A search of crystals of space group Cm for a given formation energy

The task is to find, among 13 crystals of space group Cm, one with a formation energy of -0.576 eV/atom ± 0.080 eV/atom. Candidates are calculated one after another with WC in SIESTA. Known values of the mean atomic mass for the candidates are as follows.

```
candidate,mean atomic mass (u)
TaNbSb2,129.3
In2SiGeO7,40.2
Zn7Te5SeS,86.2
AlGa3Sb3P,79.1
Mg7Te5SeS,65.7
GaIn5Sb5P,107.0
Sc5InN6,35.3
Al2Ga3InN6,38.5
Al2Ga3InAs6,69.0
AlGa3As3P,61.5
Y2SiGeO7,35.5
Ga4As3F3,56.1
AlGa3Bi3P,111.8
```

In earlier results for crystals of space group Cm, those with a higher mean atomic mass mostly also had a higher formation energy. This trend is used to decide which candidate to try next.

Candidate 1 is AlGa3Bi3P, giving -0.006 eV/atom.

The result lies above the target, which points to a lower mean atomic mass. The next candidate is AlGa3Sb3P, with 79.1 u, and it gives -0.169 eV/atom.

Because the last result exceeds the target, AlGa3As3P is taken next for its lower mean atomic mass of 61.5 u. Its result is -0.382 eV/atom.

A straight line through the last two results puts the target at a mean atomic mass of about 45.5 u. Of the remaining candidates, In2SiGeO7 comes nearest (40.2 u), and it gives -2.047 eV/atom.

The straight line through the two latest results reaches the target at a mean atomic mass near 59.0 u, so Ga4As3F3, at 56.1 u the nearest remaining choice, is calculated next. It gives -1.210 eV/atom.

The search ends here without a match. From the results so far and the rule that guided the search, the wanted crystal should have a mean atomic mass between 56.1 u and 61.5 u, but none of the untried candidates falls in that range. The closest result was that of AlGa3As3P, with -0.382 eV/atom.